This search targets a mean nearest-neighbour distance of 1.445 Å (within 0.002 Å) for BN (P-6m2), varying the biaxial strain in the (0001) plane. All runs use LDA in SIESTA. Runs can be performed at -0.8, 0, +0.8 and +1.6 %, but not at any intermediate setting.

Our first run is at +0.8 % and gives 1.456 Å. The result so far is too high. Since stretching a crystal usually moves its atoms apart, we move to -0.8 %, which gives 1.433 Å. Drawing a straight line through the latest two points puts the target near +0.03 %. At 0 %, the closest setting, the result is 1.445 Å. That result meets the target of 1.445 Å within the tolerance, and we stop after three runs.